**The electron affinity of films with (111) faces and the search for a match**

The task is to find which of 12 films with (111) faces has an electron affinity of 1.182 eV, give or take 0.100 eV. Each candidate is calculated in turn with HSE06@PBE, using GPAW 26.7.0. The atomic positions and cell shapes come from an earlier relaxation with PBEsol, a different method from the one used for the values themselves.

Here is the band gap for each candidate, as found in earlier calculations.

```
candidate      crystal structure                               film  band gap (eV)
Cs2TeI6(111)               Fm-3m                             13.4 Å           1.98
PbF2(111)               fluorite                             13.6 Å           5.59
Na2S(111)                      –            11 Å, Na at the surface           3.37
Si(111)                  diamond                   18.8 Å, H-capped           1.44
Na2Te(111)          antifluorite                              8.4 Å           2.92
Si4F(111)                      –   13 Å, H-capped, F at the surface           1.47
SnF2(111)               fluorite                             16.7 Å           4.17
Cs2TeCl6(111)              Fm-3m                             18.1 Å           3.48
SrF2(111)               fluorite                              6.6 Å           8.38
Si4Br(111)                     –  13 Å, H-capped, Br at the surface           1.47
Li8Ag2O5(111)                  –            13 Å, Ag at the surface           1.31
SrCl2(111)              fluorite                              8.0 Å           6.58
```

Earlier results for films with (111) faces show that those with a larger band gap mostly have a smaller electron affinity. This trend guides the choice among the candidates. First in line is PbF2(111), with a result of 2.000 eV. The result is above the target. Turning to a crystal with a larger band gap, we pick SrCl2(111) (6.58 eV) and get 1.655 eV. Joining the last two results with a straight line points to a band gap near 7.94 eV. The closest remaining candidate is SrF2(111), at 8.38 eV, which yields 1.118 eV. This is close enough to the target of 1.182 eV, so this crystal is the one the search was looking for, found after three runs.